The aim is to find the biaxial strain in the (001) plane that brings the density of SiGe (P2_1/m) to 3.96 g/cm³ within 0.01 g/cm³, using r2SCAN calculations performed in the unnamed code. The available runs are restricted to the settings -2, -1, 0, +1 and +2 %.

At 0 %, the first run yields 3.91 g/cm³. The last value was too low. Because stretching a crystal usually lowers its density, the search continued at −1 %, where the value is 3.98 g/cm³. No setting meets the tolerance. The target of 3.96 g/cm³ lies between the results for the neighbouring settings −1 % and 0 %, but neither is close enough. The nearer of the two is −1 %, with 3.98 g/cm³. Linear interpolation between the two results reaches the target at about −0.7 %.